Using PBE in Quantum ESPRESSO, we searched among 14 crystals that contain tungsten for one whose formation energy is -0.736 eV/atom, allowing a deviation of 0.080 eV/atom, and calculated the candidates one by one. The following table lists the candidates together with their mean atomic mass, known in advance.

```json
[
  {"candidate": "Nb2WSnS8", "structure": "C2/m", "mean atomic mass (u)": 62.1},
  {"candidate": "Co2NiW3", "structure": "P-3m1", "mean atomic mass (u)": 121.3},
  {"candidate": "NbWMo6", "structure": "Pmmm", "mean atomic mass (u)": 106.6},
  {"candidate": "W3Mo4", "structure": "C2/m", "mean atomic mass (u)": 133.6},
  {"candidate": "AlW2Si3", "structure": "P4mm", "mean atomic mass (u)": 79.8},
  {"candidate": "TiWPC", "structure": "P-6m2", "mean atomic mass (u)": 68.7},
  {"candidate": "NbAgWO6", "structure": "R3", "mean atomic mass (u)": 53.4},
  {"candidate": "NiWGe", "structure": "P4/nmm", "mean atomic mass (u)": 105.1},
  {"candidate": "TaW", "structure": "Amm2", "mean atomic mass (u)": 182.4},
  {"candidate": "TiWN2", "structure": "R-3m", "mean atomic mass (u)": 64.9},
  {"candidate": "NbW2Mo3", "structure": "Cmm2", "mean atomic mass (u)": 124.7},
  {"candidate": "Sr2CuWO6", "structure": "I4/m", "mean atomic mass (u)": 51.9},
  {"candidate": "ZrWN2", "structure": "Imm2", "mean atomic mass (u)": 75.8},
  {"candidate": "ZrHfW3Mo", "structure": "R3m", "mean atomic mass (u)": 152.9}
]
```

Since earlier work on crystals that contain tungsten found that a higher mean atomic mass usually accompanies a higher formation energy, the candidates were chosen with this in mind.

The first candidate was NiWGe, whose formation energy came out as 0.037 eV/atom.

With the value above the target, we moved to Nb2WSnS8, whose mean atomic mass of 62.1 u is lower, and found -0.721 eV/atom.

This is the crystal that was sought, so the search ended here after two runs.